**Exercise: the biaxial strain in the (001) plane that gives MnZn2NiTe4 (Pmm2) a chosen density**

At what biaxial strain in the (001) plane is the density of MnZn2NiTe4 (Pmm2) equal to 5.53 g/cm³, within 0.01 g/cm³? We answer with PET-OMat-S runs in UPET 0.3.1. The available settings are limited to -2, -1, 0, +1 and +2 %.

We begin at 0 % and obtain 5.56 g/cm³. With the value too high and given that stretching a crystal usually lowers its density, the search moves to +1 %. Result: 5.53 g/cm³. This matches 5.53 g/cm³ within the tolerance, which ends the search.